The aim is the strain along [010] under uniaxial stress at which Li8SiGeO8 (Amm2) has a minimum direct gap of 4.707 eV (tolerance 0.010 eV). Runs were done with PBE in CP2K. Before these calculations, all crystal structures were relaxed with PBEsol. There are no runs outside -1.6, -0.8, 0, +0.8 and +1.6 %, so intermediate settings cannot be checked.

At 0 % the result is 4.633 eV. Too low. With a single point the direction is unknown, so a second run at −1.6 %: 4.734 eV. A straight-line estimate through the last two runs gives about −1.17 %. Running the nearest setting, −0.8 %, yields 4.684 eV. Result: no match. The neighbouring settings −1.6 % and −0.8 % straddle 4.707 eV, and neither is within the tolerance. −0.8 % is nearest, at 4.684 eV, and a linear estimate between them places the target at about −1.17 %.